At which share of Cd replaced by Zn does CdO (rock salt) have a lattice parameter a of 4.3295 Å, within 0.0200 Å? To be answered by SevenNet-l3i5 calculations in SevenNet 0.13.0. Runs are available only at 0, 25, 50, 75 and 100 %.

Start at 25 %. Result: 4.7010 Å. To see which way to go from a value that is too high, run at 75 %. It gives 4.4783 Å. Continue further, to 100 %: 4.3380 Å. 100 % gives 4.3380 Å, which meets the target of 4.3295 Å. Three runs in total.